Finding the pressure at which Si (diamond) reaches a target change in volume per atom

The task is to tune the pressure for Si (diamond) until its change in volume per atom is -1.55 %, give or take 0.20 %. Each run is a PBE calculation in CP2K. Runs are possible only at 1.5, 3, 4.5 and 6 GPa.

We start at 4.5 GPa. The result is -4.46 %.

This is too low. One run does not show which way to go. So a second run is made at 1.5 GPa. It gives -1.61 %.

That is close enough to -1.55 %. We stop here.